The question here is the biaxial strain in the (001) plane at which the volume per atom of Si3Ge4Sn (Amm2) comes to 23.668 Å³, within 0.030 Å³. It is answered by calculations with GFN1-xTB in tblite 0.8.0. Calculations can be done at -3, -2, -1 and 0 % and at no other setting.

Starting at 0 %, the result is 24.129 Å³.

It is known that stretching a crystal usually gives it more volume. With the current value too high, the search continues at -2 %, which yields 23.679 Å³. This agrees with 23.668 Å³ to within the tolerance, and the search is complete.